For Si4Ge3SnC2 (Cm), I searched for the strain along [001] under uniaxial stress that sets its mean nearest-neighbour distance to 2.1109 Å, within 0.0010 Å, using PBE in VASP. Only the following settings could be computed: -2, -1, 0, +1 and +2 %.

At 0 %, the result is 2.1042 Å.

So far the value was too low. It is well established that stretching a crystal usually moves its atoms apart, so the next setting to try was +1 %, and it gave 2.1102 Å.

Since this is within the tolerance, there was no need for another run.